The aim is to find, among 8 crystals of space group P6/mmm, a crystal whose density is 6.556 g/cm³ within 0.100 g/cm³. Each candidate is calculated in turn with MS2 in GPAW 26.7.0.

Already available for each candidate is its mean atomic mass, as follows.

| candidate | mean atomic mass (u) |
|---|---|
| LaGa2 | 93 |
| LaAg2 | 118 |
| Ti | 48 |
| CaGa2 | 60 |
| HfB2 | 67 |
| LaCu2 | 89 |
| LaH2F | 40 |
| LiGa2 | 49 |

Within crystals of space group P6/mmm, mean atomic mass and density mostly rise together in earlier results, with a higher mean atomic mass giving a higher density. This guides which candidate comes next.

LaAg2 comes first. Its density is 8.200 g/cm³. That is too high, so a crystal with a lower mean atomic mass comes next: LaGa2, with 93 u. It gives 6.574 g/cm³. Its result matches the target of 6.556 g/cm³ within the tolerance, and the search stops after two runs.